Let us find, among 10 crystals that contain magnesium, one whose minimum direct gap is 4.445 eV within 0.100 eV. We calculate the candidates one by one with HSE06@PBE in GPAW. Before these calculations, the crystal structures had been relaxed with PBEsol.

Each candidate's mean atomic mass is known in advance and listed here.

```json
[
  {"candidate": "Mg3HgSeS3 (P3m1)", "mean atomic mass (u)": 56.1},
  {"candidate": "Mg2SiGeN4 (Pc)", "mean atomic mass (u)": 25.7},
  {"candidate": "MgCdSe2 (I-42d)", "mean atomic mass (u)": 73.7},
  {"candidate": "Mg5Te4Se (I-4)", "mean atomic mass (u)": 71.1},
  {"candidate": "MgZn3O4 (I-42m)", "mean atomic mass (u)": 35.6},
  {"candidate": "MgS (zinc blende)", "mean atomic mass (u)": 28.2},
  {"candidate": "Mg3P2 (P-3m1)", "mean atomic mass (u)": 27.0},
  {"candidate": "Mg2Si (antifluorite)", "mean atomic mass (u)": 25.6},
  {"candidate": "MgZn5O6 (R3)", "mean atomic mass (u)": 37.3},
  {"candidate": "MgBe2H6 (C222)", "mean atomic mass (u)": 5.4}
]
```

Among crystals that contain magnesium, a higher mean atomic mass has mostly gone with a smaller minimum direct gap in earlier results, which tells us where to look.

The first candidate is Mg3HgSeS3. Its minimum direct gap comes out as 2.271 eV. This is too low, so a crystal with a lower mean atomic mass is chosen next: Mg2SiGeN4, with a mean atomic mass of 25.7 u. It gives 4.976 eV. Using a linear estimate through the last two points, we aim for a mean atomic mass of about 31.7 u. That leads us to MgS, with 28.2 u, and the result is 4.498 eV. This crystal meets the target, and we have found it after three runs.